Screening crystals of space group R-3m that contain oxygen for a chosen maximum zone-centre phonon frequency without LO shift

Goal: find, among 8 crystals of space group R-3m that contain oxygen, one with a maximum zone-centre phonon frequency without LO shift of 733.65 cm⁻¹ (±20.00 cm⁻¹). Each candidate is calculated in turn with LDA in Quantum ESPRESSO. Each candidate's mean nearest-neighbour distance, from earlier calculations:

| candidate | mean nearest-neighbour distance (Å) |
|---|---|
| Sr3P2O8 | 1.747 |
| KLaO2 | 2.516 |
| MgZnO2 | 2.086 |
| RbKSn2O3 | 2.290 |
| LiAlO2 | 1.942 |
| Na2CdSe2O6 | 1.874 |
| MgHgO2 | 1.989 |
| BaSrO2 | 2.602 |

Earlier results for crystals of space group R-3m that contain oxygen show that a larger mean nearest-neighbour distance mostly goes with a lower maximum zone-centre phonon frequency without LO shift, which guides the choice here.

Starting with Sr3P2O8: 1069.89 cm⁻¹. Too high. A larger mean nearest-neighbour distance should help, so RbKSn2O3 (2.290 Å) comes next and yields 721.62 cm⁻¹. It matches 733.65 cm⁻¹, which ends the search after two runs.